Which of the crystals of space group Cm that contain nitrogen came closest to the wanted density

In this example we had 13 crystals of space group Cm that contain nitrogen and wanted to find one with a density of 5.49 g/cm³, within 0.10 g/cm³. We calculated the density with PBEsol in VASP, one candidate at a time.

To guide the search, we used the mean atomic mass, which was already known for all candidates. The table below gives it.

| candidate | mean atomic mass (u) |
|---|---|
| Al3In5N8 | 48 |
| Ga3InN4 | 48 |
| Al3InN4 | 31 |
| Al7InN8 | 26 |
| Al3Ga5N8 | 34 |
| ScAl7N8 | 22 |
| AlIn3N4 | 53 |
| Ga3AlN4 | 37 |
| Al5Ga3N8 | 29 |
| ScGa7N8 | 40 |
| Si8N8O3 | 20 |
| GaAl3N4 | 26 |
| Ga8N7 | 44 |

Our choice was guided by earlier results for crystals of space group Cm that contain nitrogen. In those, a higher mean atomic mass had mostly come with a higher density. We started with ScAl7N8. Its density was 3.30 g/cm³. Since the value was too low, the next candidate needed a higher mean atomic mass. We took ScGa7N8 (40 u), which gave 5.71 g/cm³. From a linear estimate through the last two points, the target lay near a mean atomic mass of 38 u. The nearest candidate left was Ga3AlN4, with 37 u. Its result was 5.45 g/cm³. This crystal met the target of 5.49 g/cm³ within the tolerance, so we stopped.